Among 9 crystals that contain gallium, one with an effective hole mass of 0.6 mₑ, within 0.1 mₑ, is wanted. Calculations with r2SCAN in VASP 6.6.1 treat one candidate at a time. For each candidate, the minimum direct gap is already known from previous calculations. The table below shows these values.

| candidate | minimum direct gap (eV) |
|---|---|
| LuGaO3 (cubic perovskite) | 4.357 |
| AlGa2BAs4 (Cm) | 0.930 |
| Y3Sc2GaN6 (P3m1) | 1.401 |
| AlGaIn2As4 (P-42m) | 0.737 |
| Al2Ga3InAs6 (Cm) | 0.990 |
| Al3Ga3SbAs5 (Cm) | 0.920 |
| Zn4AlGaO7 (P6_3/mmc) | 1.658 |
| Mg2GaAgSe4 (Pmn2_1) | 2.063 |
| Ga4InP5 (I-4m2) | 1.739 |

For crystals that contain gallium, previous results link the two properties. A larger minimum direct gap usually comes with a larger effective hole mass. This guides the choice. We begin with LuGaO3, which gives 0.8 mₑ. Too high a result points to a crystal with a smaller minimum direct gap. The choice is Mg2GaAgSe4, with 2.063 eV. It yields 0.6 mₑ. The result falls within the tolerance around the target. This crystal is therefore the one looked for, found after two runs.